The question is which share of Os replaced by Ru brings the volume per atom of AlOs (CsCl type) to 13.22 Å³, within 0.01 Å³. Calculations with PET-OMAD-S in UPET 0.3.1 answer it. The set of possible settings is limited to 0, 25, 50, 75 and 100 %.

The first run, at 50 %, gives 13.29 Å³. Too high. A probe at 75 % is needed to find the direction. It yields 13.22 Å³. This matches the target within the tolerance. The search ends here.